# Screening of crystals that contain lithium for a given elastic constant C11

We looked for an elastic constant C11 of 118.45 GPa, within 9.00 GPa, among 16 crystals that contain lithium. One candidate at a time was calculated with SevenNet-l3i5+D3(BJ) in SevenNet 0.13.0.

The following table reports, for each candidate, the formation energy obtained in earlier calculations.

```
candidate   structure  formation energy (eV/atom)
Li6CdBr8        Fm-3m                     -1.6151
Li2SbOF5         P3_1                     -2.5012
Na3LiS4         P-3m1                     -0.9632
Li3AgF4          R-3m                     -2.5258
LiAsO3           R-3c                     -1.3807
KLiTaNbO6          R3                     -2.5675
Li3AgCl4         R-3m                     -1.5891
NaLiTa2O6      P4/mmm                     -2.6320
LiNbAgSbO6         R3                     -1.7364
Li2BiCl5         I4/m                     -1.4841
Li3AgBr4         R-3m                     -1.4221
LiTaO3            R3c                     -2.7558
KLiTa2O6           R3                     -2.6863
RbLiBrCl          R3m                     -1.8730
CaLiGaAs2        P3m1                     -0.7952
RbLiIBr           R3m                     -1.6751
```

In earlier results for crystals that contain lithium, crystals whose formation energy is higher mostly have a lower elastic constant C11. We rely on this trend when selecting candidates.

RbLiIBr was calculated first and gave an elastic constant C11 of 14.95 GPa. The last result fell short of the target. We therefore moved to a lower formation energy and calculated Li2SbOF5 (-2.5012 eV/atom), obtaining 92.11 GPa. To raise the result, the next candidate needed a lower formation energy. NaLiTa2O6, with -2.6320 eV/atom, gave 455.56 GPa. The last two results define a straight line that reaches the target at a formation energy of about -2.5107 eV/atom. The nearest remaining candidate, Li3AgF4 with -2.5258 eV/atom, gave 122.84 GPa. It is therefore the crystal that was looked for. The search required four runs.